At which strain along the line at right angles to a shortest lattice vector under uniaxial stress does the band gap of In2SeS (single layer) come to 1.549 eV, within 0.020 eV? This is determined with PBEsol+D3 in SIESTA. The geometries were taken from an earlier relaxation with PBEsol. Calculations are available for 0, +1, +2 and +4 % only.

Starting at 0 %, a value of 1.854 eV is obtained. The first run was made at the extreme setting and gave a value that is too high, so only settings on one side remain. The next run, at +2 %, gives 1.704 eV. A straight line through the last two runs reaches the target at about +4.1 %. The nearest available setting, +4 %, gives 1.536 eV. The target of 1.549 eV is met within the tolerance, and the search is stopped.